## Share of Zn replaced by Cd as a control on the effective hole mass of Zn4TeSe2S (P-42m)

The aim here is to find the share of Zn replaced by Cd at which Zn4TeSe2S (P-42m) attains an effective hole mass of 0.131 mₑ, to within 0.004 mₑ. The effective hole mass is computed with PBEsol in GPAW. Structural relaxation had been carried out beforehand with r2SCAN, and these structures were used without change. No settings other than 25, 50, 75 and 100 % were considered in the runs.

The search opens with a run at 25 %, which gives 0.216 mₑ. Starting from an end setting, the search obtained a value above the target, so only settings on the opposite side remain under consideration. Of these, 75 % is taken next and gives 0.166 mₑ. That moved toward the target without reaching it. Continuing in the same direction to 100 % gives 0.132 mₑ. With the result now inside the tolerance, the search ends. It required three runs in all.